At which share of Ag replaced by Cu does the bulk modulus of AgBr (rock salt) reach 55.50 GPa, within 0.70 GPa? This was determined with PBEsol calculations in VASP. Runs are restricted to 0, 25, 50, 75 and 100 %.

A value of 62.10 GPa is obtained in the first run, at 75 %.

A second run at 100 % is needed, since the first value lies above the target and says nothing about the direction. It returns 66.72 GPa.

Next, 50 % is chosen as the available setting nearest to 39 %, where a straight line through the last two results meets the target. It gives 58.46 GPa.

The linear estimate based on the last two runs is about 32 %. Running at the nearest available setting, 25 %, yields 55.35 GPa.

This lies within the tolerance, so the search ends here.

Listed in the following table, in the order in which they were carried out, are all runs described above.

| share replaced (%) | bulk modulus (GPa) |
|---|---|
| 75 | 62.10 |
| 100 | 66.72 |
| 50 | 58.46 |
| 25 | 55.35 |